Among 8 crystals that contain rubidium, the aim was to find one whose band gap is 4.177 eV, give or take 0.200 eV. Each candidate was calculated in turn with HSE06@PBE, using GPAW. The structures had already been relaxed with PBEsol before any of these calculations.

We already have the mean atomic mass for all of them, as listed here.

```
candidate,structure,mean atomic mass (u)
RbNa3F4,Pm-3m,29
Rb2IBrO6,Cm,47
RbLaTa2O7,P4/mmm,63
Rb2Te,antifluorite,100
RbLaS2,R-3m,72
Rb3Sb,P6_3/mmc,95
Rb2TeCl6,Fm-3m,57
RbYF4,R-3m,42
```

Among crystals that contain rubidium, a higher mean atomic mass usually goes with a smaller band gap, at least in earlier results. That steered which candidates I picked.

I started with Rb2TeCl6, which came out at 3.278 eV.

Being below the target, this pointed towards a lower mean atomic mass, so I took Rb2IBrO6 next, with a mean atomic mass of 47 u, and got 4.070 eV.

So this is the crystal in question, and the search ended after two runs.